Target: a density of 3.42 g/cm³ for TiS2 (CdI2 type), within 0.01 g/cm³. The setting varied is biaxial strain in the (0001) plane, and each run is carried out with PBE+D3(BJ) in GPAW. Runs are possible at -2.4, -1.2, 0, +1.2 and +2.4 % and at no other setting.

At 0 %, the initial run yields 3.46 g/cm³.

At this point the result is too high. It is known that stretching a crystal usually lowers its density, so the search moves to +2.4 %, obtaining 3.33 g/cm³.

A linear estimate from the last two results puts the target at roughly +0.7 %, so the next run is at +1.2 %. It gives 3.39 g/cm³.

No setting meets the tolerance. The target of 3.42 g/cm³ lies between the results for the neighbouring settings 0 % and +1.2 %, but neither is close enough. The nearer is +1.2 %, at 3.39 g/cm³. A straight line between the two results reaches the target at about +0.7 %.